At which biaxial strain in the (0001) plane does the density of NbFeS4 (P-6m2) reach 4.36 g/cm³, within 0.01 g/cm³? Calculations with rev-vdW-DF2 in VASP answer this. Calculations are available only at 0, +1.5, +3 and +4.5 %.

The search starts at +1.5 %. This gives 4.26 g/cm³.

So far the value was too low. The search moved to 0 % because stretching a crystal usually lowers its density. This run gave 4.36 g/cm³. This is within the tolerance, and the search ended.